# Finding the pressure at which BaO (rock salt) reaches a chosen band gap

The question here is at which pressure the band gap of BaO (rock salt) reaches 3.18 eV, within 0.02 eV. Calculations with HSE06 in VASP answer it. The structures were not relaxed with the same method. That step had been done with r2SCAN beforehand. One thing to be aware of is that the setting cannot be varied freely. Runs are possible at 0, 2, 4 and 8 GPa and at no other values.

Starting at 2 GPa, the value is 3.27 eV. The value is too high, but a single run cannot show which way the setting should change. A second run at 8 GPa gives 3.02 eV. The last two points, joined by a straight line, hit the target at about 4.2 GPa. The nearest setting to that is 4 GPa, which comes out at 3.18 eV. That is within the tolerance, so the search stops here.